The aim here is a Fermi velocity of 8.317 ×10⁵ m/s for Cu3Au (Cu3Au type), accurate to 0.005 ×10⁵ m/s, and the setting to vary is the shear strain between [110] and [001]. All runs use PBEsol in VASP. We should keep in mind that runs can only be made at the following settings: 0, +0.75, +1.5 and +2.25 %.

A first run at +1.5 % yields 8.378 ×10⁵ m/s. We are too high, but one run does not show which direction lowers the value. A second run at 0 % gives 8.319 ×10⁵ m/s. That meets the tolerance, and we can stop after two runs.